We have 11 sheets that contain oxygen and want the one whose energy above the bulk is 0.49 J/m², give or take 0.02 J/m². Using SevenNet-0+D3(BJ) in SevenNet, we compute the energy above the bulk candidate by candidate.

We start from known values. Earlier calculations give the following mean nearest-neighbour distances:

```
candidate          form  mean nearest-neighbour distance (Å)
TeO2           2 layers                                 1.94
PtO2           4 layers                                 2.05
Sn3PbO4        2 layers                                 2.23
AsPO4          2 layers                                 1.60
V2O5           2 layers                                 1.72
CdI2O6     single layer                                 1.90
LaYI2O2        2 layers                                 2.65
HgSO4          2 layers                                 1.61
Bi2BrClO2      2 layers                                 2.59
MgSn3O4    single layer                                 2.10
AlGaO3         2 layers                                 1.84
```

For sheets that contain oxygen, earlier results suggest a simple rule: a larger mean nearest-neighbour distance mostly means a lower energy above the bulk. We follow it here. We begin with HgSO4, which gives 0.66 J/m². The value is too high. Going to a larger mean nearest-neighbour distance, the next candidate is CdI2O6 at 1.90 Å, giving 0.83 J/m². The rule of thumb fails for CdI2O6, whose result moves away from the target. The mean nearest-neighbour distance is not everything, so the search goes on. Since the result is above the target, we pick Sn3PbO4, with a larger mean nearest-neighbour distance of 2.23 Å. Result: 0.49 J/m². So this is the crystal we wanted, and the search ends here.